I want the biaxial strain in the (0001) plane at which the maximum atomic spin moment of MnSe (NiAs type) reaches 4.013 μB, within 0.005 μB. I calculate it with PBE in the unnamed code. Only -2, -1, 0, +1 and +2 % can be computed, so I stay with those.

I start at 0 %. It gives 4.039 μB. Above the target. To find the direction, I add a run at -2 %. It gives 3.978 μB. From a straight line through the last two runs: about -0.9 %. Next run at -1 %, the closest I can use. Result: 4.013 μB. That meets the target of 4.013 μB, and I end the search.

The table lists every run so far, in the order of execution.

| strain (%) | max. spin moment of an atom (μB) |
|---|---|
| 0 | 4.039 |
| -2 | 3.978 |
| -1 | 4.013 |